Using r2SCAN in VASP, the volume per atom of 12 crystals of space group P6_3/mmc is calculated one at a time until one comes to 7.3 Å³, within 1.0 Å³. Here are the candidates with their mean atomic masses, which are known in advance:

```
candidate  mean atomic mass (u)
Cs3CuO                     95.7
LiBC                        9.9
ZnO                        40.7
Hf2TlC                    143.3
LaInPd2                   116.6
NaNbO2                     37.0
AlBiO3                     56.8
Ga2InAu2                  129.6
Hf4SiC3                    97.3
La                        138.9
Al5Co2                     36.1
SrMnO3                     38.1
```

Earlier results for crystals of space group P6_3/mmc show that those with a higher mean atomic mass mostly have a larger volume per atom, so I used that to guide the choice. The first calculation, for ZnO, gave 11.4 Å³. Too high, so the search moved to a lower mean atomic mass. The next candidate, LiBC with 9.9 u, gave 7.6 Å³. Since that is close enough to 7.3 Å³, this crystal is the one the search was meant to find, and the search ends after two runs.